Calculations with PET-OMat-S in UPET 0.3.1 were run to find the shear strain between [110] and [001] that brings the maximum zone-centre phonon frequency without LO shift of TaCo2Ir (P4/mmm) to 237.70 cm⁻¹, within 0.60 cm⁻¹. At present, runs can be set up at 0, +1.12, +2.25 and +3.38 % only.

A first run at 0 % results in 235.17 cm⁻¹. Because the opening run already used the outermost setting and came out too low, the search could move in one direction only. The next run used +1.12 %, with the result 237.77 cm⁻¹. That is close enough to 237.70 cm⁻¹, so the search stops after two runs. Between the runs, interpolation gives about +1.09 % for exactly 237.70 cm⁻¹.